# Biaxial strain in the (0001) plane and the Fermi velocity of HoB2 (P6/mmm)

Target: a Fermi velocity of 2.63 ×10⁵ m/s (within 0.01 ×10⁵ m/s) for HoB2 (P6/mmm). The biaxial strain in the (0001) plane is varied and each setting is calculated with PBE in the unnamed code. The entries for this crystal cover -2, -1, 0, +1 and +2 % and no other settings.

At +2 %, the starting point, the result is 2.69 ×10⁵ m/s. A value above the target at the end of the range leaves only one direction open. The run with +1 % comes next and gives 2.67 ×10⁵ m/s. By linear estimate from the last two runs, the target lies near −1.0 %. The run at −1 %, the closest setting available, gives 2.58 ×10⁵ m/s. The last two results, joined by a straight line, point to about +0.1 %. At 0 %, the nearest setting, the result is 2.63 ×10⁵ m/s. With this run the target of 2.63 ×10⁵ m/s is reached within the tolerance, after four runs in all.

Below is a list of all runs, in the order in which they were made.

| strain (%) | mean Fermi velocity (×10⁵ m/s) |
|---|---|
| 2 | 2.69 |
| 1 | 2.67 |
| −1 | 2.58 |
| 0 | 2.63 |